# Ge5C3 (P-43m): finding the strain along [001] under uniaxial stress that gives the wanted density

I looked for the strain along [001] under uniaxial stress that gives Ge5C3 (P-43m) a density of 5.678 g/cm³, allowing 0.005 g/cm³ either way. The calculations use PET-OMat-S in UPET. The available runs cover -2, -1, 0, +1 and +2 % and nothing in between.

The first run, at 0 %, gives 5.631 g/cm³. With the value too low, I used what is known from physics: stretching a crystal usually lowers its density. That pointed me to -2 %, and the run gave 5.681 g/cm³. So the answer is -2 %, where the value is 5.681 g/cm³, close enough to 5.678 g/cm³. I needed two runs.